At which biaxial strain in the (001) plane does the density of Ta3WC4 (C2/m) come to 15.23 g/cm³, within 0.06 g/cm³? This is answered by PBE calculations carried out in GPAW 26.7.0. Results can be obtained at -3, -1.5, 0, +1.5 and +3 % and at no intermediate or additional settings.

The first run, at 0 %, gives 14.59 g/cm³. It is known that stretching a crystal usually lowers its density. With the current value too low, −1.5 % was therefore chosen next, and 14.89 g/cm³ was obtained. A straight line through the last two runs reaches the target at about −3.2 %. The nearest available setting is −3 %, which gives 15.20 g/cm³. This is within the tolerance, and the search ends.